The density of Ba2TiTaO6 (P4/mmm) is to be brought to 7.634 g/cm³, within 0.008 g/cm³, by varying the biaxial strain in the (001) plane. Each run is a PBEsol calculation in Quantum ESPRESSO. Only the settings -0.5, 0, +0.5 and +1 % are available for runs.

First run: 0 %, giving 7.581 g/cm³. So far the value is too low, and stretching a crystal usually lowers its density. Hence the next run uses -0.5 %. Result: 7.633 g/cm³. This matches the target of 7.634 g/cm³ within the tolerance, so the search ends after two runs.